## Selection of a crystal by surface energy among films that contain gallium

This section searches 12 films that contain gallium for a surface energy of 0.61 J/m², within 0.04 J/m². Calculations are done individually with SevenNet, using SevenNet-0+D3(BJ). Values of mean nearest-neighbour distance for each candidate, from earlier calculations, are listed below.

| candidate | crystal structure | film | mean nearest-neighbour distance (Å) |
|---|---|---|---|
| Al2GaAsP2(010) | Imm2 | 7.8 Å | 2.35 |
| Ga2In3Sb5(100) | C2 | 15.1 Å | 2.76 |
| Al2Ga2InP5(100) | Imm2 | 7.8 Å | 2.35 |
| GaIn4P5(11-20) | R3m | 6.2 Å | 2.48 |
| GaAlN2(110) | P4/mmm | 4.1 Å | 2.03 |
| Al2GaSb3(010) | Imm2 | 6.5 Å | 2.64 |
| TaGaO4(010) | P2/c | 11.2 Å | 1.91 |
| GaPO4(100) | I-4 | 9.9 Å | 1.59 |
| GaSb(110) | zinc blende | 10.7 Å | 2.64 |
| Ga5As3P2(11-20) | R3m | 3.9 Å | 2.38 |
| Ga2O3(0001) | R-3c | 9.0 Å | 1.89 |
| AlGa2N3(11-20) | P3m1 | 4.7 Å | 1.85 |

Among films that contain gallium, a larger mean nearest-neighbour distance has mostly been found together with a lower surface energy in earlier results. This trend is used to select candidates.

Al2Ga2InP5(100) is calculated first and gives 0.97 J/m².

The result exceeds the target. The next candidate has a larger mean nearest-neighbour distance: Al2GaSb3(010) (2.64 Å), which gives 0.66 J/m².

Too high. Moving to a larger mean nearest-neighbour distance, the next run is Ga2In3Sb5(100) (mean nearest-neighbour distance 2.76 Å), with a result of 0.61 J/m².

The crystal therefore matches the target, and no further candidates are needed.